**The electron affinity of films with (001) faces that contain oxygen and the search for a prescribed value**

Among 14 films with (001) faces that contain oxygen, a crystal is sought whose electron affinity is 4.76 eV, to within 0.20 eV. For this purpose the electron affinity is calculated candidate by candidate with r2SCAN using VASP. The table below lists the band gap of the candidates, as obtained in earlier calculations.

\begin{tabular}{lrrr}
\hline
candidate & crystal structure & film & band gap (eV) \\
\hline
Al2Ga2GeO8(001) & C2/m & 22.9 Å & 2.16 \\
SiGeO4(001) & P2\_1/c & 9.4 Å & 3.34 \\
SiO2(001) & rutile & 5.3 Å & 5.13 \\
Ge2SnO6(001) & C2/c & 5.3 Å & 1.71 \\
BaTeO3(001) & P2\_1/m & 13.5 Å & 3.03 \\
BaGeO3(001) & P2\_12\_12\_1 & 6.4 Å & 4.23 \\
Na2Be2O3(001) & P2\_1/c & 9.8 Å & 3.70 \\
TaFeO4(001) & P2\_1/c & 10.2 Å & 0.97 \\
BeO(001) & P4\_2/mnm & 8.1 Å & 6.17 \\
CaTiO3(001) & Pnma & 8.0 Å & 2.64 \\
MgGeO2(001) & Pnma & 15.1 Å & 1.81 \\
CsReO4(001) & I4\_1/amd & 7.3 Å & 4.66 \\
SrWO4(001) & I4\_1/a & 8.9 Å & 4.82 \\
Al4GeO8(001) & C2/m & 7.6 Å & 2.54 \\
\hline
\end{tabular}

The choice is guided by a trend seen in earlier results for films with (001) faces that contain oxygen: among them, a larger band gap mostly goes with a smaller electron affinity. The first candidate is CsReO4(001), for which an electron affinity of 2.96 eV is obtained. A crystal with a smaller band gap is needed because the last value is too low. The choice falls on BaTeO3(001) (band gap 3.03 eV), which gives 2.30 eV. The result obtained for BaTeO3(001) does not follow the expected trend and moves away from the target. Hence the band gap is not all that counts, and additional candidates are calculated. Since the value falls short of the target, a candidate with a smaller band gap is chosen, namely TaFeO4(001) (0.97 eV). The calculation yields 5.41 eV. If the last two results are joined by a straight line, the target corresponds to a band gap of about 1.40 eV. Among the remaining crystals, Ge2SnO6(001), at 1.71 eV, lies nearest. It yields 5.55 eV. The result for Ge2SnO6(001) moved away from the target, contrary to the rule of thumb, so the band gap evidently does not account for everything. The search is continued. To lower the result, a crystal with a larger band gap is required, and Al4GeO8(001), with 2.54 eV, is selected. It gives 4.33 eV. A straight line through the last two points meets the target at a band gap of about 2.25 eV. The candidate nearest to this among those left is Al2Ga2GeO8(001) (2.16 eV), which gives 4.84 eV. The result lies within the tolerance of the target, so this is the crystal that was looked for, and the search is concluded after six runs.